### Search over pressure for a given minimum direct gap of ZrHfO4 (R-3m)

The question addressed here is at which pressure the minimum direct gap of ZrHfO4 (R-3m) comes to 3.817 eV, allowing a deviation of 0.005 eV. Calculations with RPBE, run in SIESTA, are used to answer it. The calculations start from crystal structures that had previously been relaxed with PBEsol. Because runs are possible only at 0, 2, 4, 6 and 8 GPa, any setting outside this list lies beyond what the data set can address.

A first calculation at 0 GPa returns 3.752 eV. The search began at one end of the settings, where the result turned out too low. Only one direction was left open after that, and the following run, at 2 GPa, gave 3.778 eV. The last step went in the right direction but not far enough, so the next run is made further on, at 4 GPa, and gives 3.802 eV. From a straight line through the previous two points, the target should lie at about 5.3 GPa. The run at 6 GPa, the closest setting available, returns 3.827 eV. Although the target of 3.817 eV lies between the results of 4 GPa and 6 GPa, which are neighbours among the available settings, neither result is within the tolerance, so no setting was found. Of the two, 6 GPa is closer, at 3.827 eV, and a straight line through both results reaches the target near 5.2 GPa.